Let's find a crystal among 10 films with (001) faces whose band gap is 0.435 eV, within 0.040 eV. We run the unnamed code with r2SCAN on one candidate at a time. From earlier calculations, we already know the mean nearest-neighbour distance of each candidate:

```
candidate      crystal structure    film  mean nearest-neighbour distance (Å)
Mg3Zn2O5(001)               Immm  15.1 Å                                2.068
PtSbAs(001)                P2_13   6.2 Å                                2.500
TiSi(001)                   Pnma  10.0 Å                                2.456
W4Mo3(001)                I4/mmm  11.0 Å                                2.673
LiAgF4(001)               P2_1/c  12.1 Å                                1.887
InSb(001)                   Pa-3   7.9 Å                                2.808
NiSbS(001)                 P2_13  11.7 Å                                2.382
ScN(001)               rock salt   8.9 Å                                2.184
Ag(001)                      fcc   6.1 Å                                2.872
Hf3CN2(001)                 Immm   4.8 Å                                2.220
```

Among films with (001) faces, earlier results show that a larger mean nearest-neighbour distance mostly comes with a smaller band gap. This guides which candidate we try next.

We begin with TiSi(001). The calculation gives 0.000 eV. This is below the target. The next crystal is Hf3CN2(001), whose mean nearest-neighbour distance of 2.220 Å is smaller. It gives 0.000 eV. As the result falls short of the target, Mg3Zn2O5(001), with a smaller mean nearest-neighbour distance of 2.068 Å, is calculated next and gives 1.815 eV. A straight line through the last two results puts the target at a mean nearest-neighbour distance of about 2.184 Å. Of the crystals left, ScN(001) comes closest with 2.184 Å, and it gives 0.451 eV. This is the one, so we stop the search here.